The question is which of 10 crystals of space group C2 that contain oxygen has a minimum direct gap of 1.5 eV, within 0.2 eV. The minimum direct gap is calculated for one candidate at a time with HSE06 in VASP. Relaxation of the crystal structures had been done beforehand with r2SCAN.

The following table gives the mean atomic mass of each candidate, which is already known.

| candidate | mean atomic mass (u) |
|---|---|
| Y3Ta2Al3O14 | 42.4 |
| Ag2BiSbO4 | 76.3 |
| Li3Cu5O4 | 33.5 |
| LaScSi2O7 | 32.0 |
| La3Y3Ta2O14 | 57.7 |
| Cu5Au3O4 | 81.1 |
| TiSi2O6 | 22.2 |
| Lu3Y3Ta2O14 | 62.6 |
| Y3Sc3Ta2O14 | 44.9 |
| SnC3O8 | 23.6 |

The choice draws on earlier results for crystals of space group C2 that contain oxygen: those with a higher mean atomic mass mostly show a smaller minimum direct gap. A first calculation, for Y3Ta2Al3O14, yields a minimum direct gap of 5.1 eV. Since the result is above the target, the next candidate has a higher mean atomic mass. The choice is Cu5Au3O4 (81.1 u), which gives 1.6 eV. Thus the crystal being looked for is found after two runs.